Target lattice parameter b for GeSn (Fmmm): search over share of Sn replaced by Si

Calculations with PBE in the unnamed plane-wave code are used to determine the share of Sn replaced by Si at which the lattice parameter b of GeSn (Fmmm) equals 5.7716 Å, within 0.0200 Å. Runs can be performed at 0, 25, 50, 75 and 100 %, and at no other setting.

Starting at 100 %, the calculation returns 5.5084 Å.
The first run used the extreme setting at one end of the available range, and its value was already too low. Only settings on one side of it could therefore raise the value, and the next run used 75 %, which gave 5.7339 Å.
The last change moved toward the target but fell short, so the next run is at 25 %, further in the same direction. It gives 6.0016 Å.
The runs at 25 % and 75 % enclose the target, so the next run is placed at 50 %, yielding 5.8249 Å.
The search ends without a match. The settings 50 % and 75 % are adjacent, and their results bracket the target of 5.7716 Å, yet both fall outside the tolerance. The closest result, 5.7339 Å, belongs to 75 %. A straight line between the two results meets the target at approximately 65 %.